This section identifies which of 14 crystals of space group R3m that contain carbon reaches a formation energy of 0.8755 eV/atom to within 0.0700 eV/atom. Each candidate is calculated in turn with PBEsol in VASP. Earlier calculations provide the volume per atom of each candidate, listed as follows.

| candidate | volume per atom (Å³) |
|---|---|
| In2CS | 20.60 |
| Ti3Nb2CN4 | 9.91 |
| ZrNbSiC | 14.78 |
| NbSi6Ge2C5 | 13.25 |
| Ta2NbWC4 | 10.79 |
| MgSnTeC | 24.10 |
| Ru4GeC3 | 12.36 |
| Si6PbC7 | 11.32 |
| Ti4MoC2N3 | 9.62 |
| Ge2SnPb5C2 | 24.82 |
| NbWC | 13.01 |
| Si6GeC7 | 10.56 |
| HfTiNb2C4 | 11.03 |
| Si6SnC7 | 11.10 |

The choice of candidates follows a trend from earlier results for crystals of space group R3m that contain carbon: a larger volume per atom mostly comes with a higher formation energy.

The calculation begins with Si6SnC7 and yields -0.0406 eV/atom. This is below the target, so a crystal with a larger volume per atom is next: In2CS, with 20.60 Å³. It gives 0.2554 eV/atom. The value is too low. We therefore turn to Ge2SnPb5C2, whose volume per atom is larger at 24.82 Å³, and obtain 0.8334 eV/atom. This crystal is therefore the one sought, found after three runs.